At which pressure does the volume per atom of Al2GaInO6 (R3) reach 9.47 Å³, within 0.02 Å³? I answer this with PBEsol calculations in Quantum ESPRESSO. My calculations cover 0, 2.5, 5 and 7.5 GPa and nothing else.

My first run is at 2.5 GPa and yields 9.67 Å³. Because pressure lowers the volume per atom and the current value is too high, the next setting to try is 7.5 GPa. It gives 9.46 Å³.

This falls within the tolerance, so I ended the search. By interpolation between the runs, the value would be exactly 9.47 Å³ at about 7.26 GPa.